### The maximum gap near the Fermi level of point defects in crystals that contain oxygen and the search for a target value

Which of 14 point defects in crystals that contain oxygen has a maximum gap near the Fermi level of 1.87 eV, within 0.10 eV? The maximum gap near the Fermi level is calculated with PBEsol in Quantum ESPRESSO 7.5, one candidate at a time.

Each candidate's distance to the site's neighbours, taken from earlier calculations, is listed below.

| candidate | crystal structure | defect | mean distance to neighbours (Å) |
|---|---|---|---|
| GaIn3O6 | R3 | Pb-doped, cell of 40 atoms | 2.3002 |
| Ba3Hf2SnO9 | P-3m1 | N-doped, cell of 30 atoms | 2.1431 |
| ZrO2 | P4_2/mnm | 25% F | 2.2855 |
| ZnIn4CdO8 | F-43m | N-doped, cell of 28 atoms | 2.1606 |
| La2O3 | P-3m1 | 11.1% Si | 2.9775 |
| SiO2 | P3_121 | H-doped, cell of 27 atoms | 1.8649 |
| Li2H2SeO5 | P2_1 | 25% Hg | 2.5838 |
| ScGa2InO6 | P-3m1 | Cd-doped, cell of 30 atoms | 2.1273 |
| LiZn3SbO6 | R-3c | Cd-doped, cell of 44 atoms | 2.3243 |
| RbAuO | I4/mmm | 25% F | 2.6140 |
| Mg2ZnO3 | P-3m1 | N-doped, +3% biaxial strain in the (0001) plane, cell of 24 atoms | 2.1396 |
| HfO2 | P4_2/nmc | Ta-doped, cell of 24 atoms | 2.0066 |
| SnSiO4 | P2 | 4.17% N | 1.7694 |
| TiSiO4 | F-43m | 25% F | 1.8653 |

Guide: for point defects in crystals that contain oxygen, earlier results show a smaller maximum gap near the Fermi level mostly where the distance to the site's neighbours is larger.

For TiSiO4 with 25% F, tried first, the maximum gap near the Fermi level comes out at 3.93 eV. Too high, hence Li2H2SeO5 with 25% Hg, with distance to the site's neighbours 2.5838 Å, which is larger. It gives 1.89 eV. So this crystal is the one sought.